Target: density of NiPtRu2 (P2/m) at 14.344 g/cm³ ± 0.030 g/cm³. Variable: pressure. Method optB88-vdW, program SIESTA. Runs are available only at 0, 3, 6 and 12 GPa.

At 3 GPa: 13.934 g/cm³. The result is too low, and pressure raises the density. That points to 12 GPa, which was run next and gives 14.355 g/cm³. That meets the tolerance. No further runs needed. For reference: 14.344 g/cm³ exactly at about 11.76 GPa (interpolated).